Choosing biaxial strain in the (110) plane to set the density of Ge2SnPb (P-4m2)

I search for the biaxial strain in the (110) plane that brings the density of Ge2SnPb (P-4m2) to 6.538 g/cm³ ± 0.005 g/cm³, calculating with PBEsol in GPAW. Runs are available at -1.5, -1, -0.5 and 0 % and at no other settings.

Run one, at -1.5 %: 6.641 g/cm³. The value so far is too high. Since stretching a crystal usually lowers its density, I moved to -0.5 %, which gives 6.573 g/cm³. A straight line through the last two runs reaches the target at about +0.01 %. The nearest available setting is 0 %, which gives 6.540 g/cm³. That is within the tolerance, so the search ends here.